Runs with PBE in VASP determine at which biaxial strain in the (001) plane the density of YTaO4 (P2/c) comes to 7.570 g/cm³, within 0.010 g/cm³. Runs can be made at -2.4, -1.6, -0.8 and 0 % and at no other settings.

A first run at 0 % gives 7.335 g/cm³. The current value is too low, and stretching a crystal usually lowers its density. The search therefore moves to -0.8 %, which yields 7.414 g/cm³. A straight line through the last two runs reaches the target at about -2.38 %. The nearest available setting, -2.4 %, gives 7.574 g/cm³. This lies within the tolerance, and the search is complete.